## Finding a crystal with a given electron affinity among films that contain tantalum

The task is to find, among 12 films that contain tantalum, one with an electron affinity of 5.1 eV to within 0.1 eV. I run HSE06@PBE in GPAW for one candidate after another. For the structures, I used the result of a relaxation with PBEsol done before these runs.

The band gap of each candidate is known from earlier calculations and is listed below.

| candidate | crystal structure | film | band gap (eV) |
|---|---|---|---|
| BaTa2O6(100) | Pbam | 12.2 Å | 4.56 |
| YTaO4(100) | P2_1 | 15.3 Å | 4.79 |
| Ta2O5(100) | Pmmn | 7.7 Å | 4.46 |
| TaBiO4(110) | I4_1/amd | 5.3 Å | 4.62 |
| Ta3In3Se4O8(001) | – | 8 Å, Se at the surface | 1.17 |
| Ta2SbN5(001) | – | 10 Å, Sb at the surface | 1.48 |
| TaAgS3(001) | Pnma | 18.4 Å | 1.42 |
| TaNbO5(010) | Cm | 9.6 Å | 4.08 |
| LaTaSi2O8(100) | I-4m2 | 3.4 Å | 3.78 |
| Li4TaAlO6(010) | Amm2 | 10.3 Å | 5.23 |
| MgTaNbO6(100) | P-42_1m | 4.7 Å | 5.05 |
| MgTa2O6(001) | P4_2/mnm | 4.6 Å | 3.66 |

For films that contain tantalum, earlier results link a larger band gap to a lower value of electron affinity in most cases. I pick candidates with this in mind.

My first run is for TaBiO4(110), and the result is 3.9 eV. Too low, so I move to a smaller band gap and pick MgTa2O6(001) (3.66 eV). The result is 5.1 eV. With this crystal the search is complete after two runs.